We want to find the biaxial strain in the (001) plane at which the density of MnSb2S4 (C2/m) reaches 4.293 g/cm³, within 0.004 g/cm³. We answer this with calculations using r2SCAN+rVV10 in VASP. Only the following settings are possible for the runs: -1.5, -0.75, 0, +0.75 and +1.5 %.

We begin with a run at 0 %. It gives 4.316 g/cm³. The result was too high, so the setting had to change. From physics, stretching a crystal usually lowers its density. This points to +0.75 %, which gave 4.292 g/cm³. This result is within the tolerance. The search took two runs in total. By interpolation between the runs, the exact target of 4.293 g/cm³ lies at about +0.719 %.